## Dependence of the lattice parameter c of GaTlBi2 (P4/mmm) on the pressure and choice of a working point

The question here is which pressure gives GaTlBi2 (P4/mmm) a lattice parameter c of 4.8097 Å, to within 0.0100 Å. Calculations with PBE, run in VASP, are used to answer it. Within this protocol, a run can be made at each of 0, 1.5, 3 and 6 GPa, and at no setting outside this list.

At 0 GPa, the starting point, the calculation gives 5.0710 Å. So far the result is too high. It is known that pressure usually shortens the lattice parameters. The search therefore continues with 3 GPa, and the calculation returns 4.9150 Å. A linear estimate from the last two points puts the target near 5.0 GPa, so the run is made at 6 GPa, the closest setting available, and gives 4.8042 Å. The deviation from the target is now within the tolerance. The search therefore ends after three runs.